# Locating the thickness of a film with (11-20) faces at which AlGaIn2P4 (P3m1) reaches a target ionisation energy

We search for the thickness of a film with (11-20) faces at which the ionisation energy of AlGaIn2P4 (P3m1) reaches 5.41 eV within 0.02 eV, using PBE calculations in VASP 6.6.1. The available settings are limited to 4, 6.1, 8.1 and 10.1 Å.

We start at 4 Å and obtain 5.72 eV. Since the first run starts from the edge of the range and gives too high a value, the search can only move one way. The run with 8.1 Å follows and gives 5.53 eV. The value moves toward the target but does not reach it. We go further, to 10.1 Å, and obtain 5.40 eV. This lies within the tolerance of the target, and the search ends here.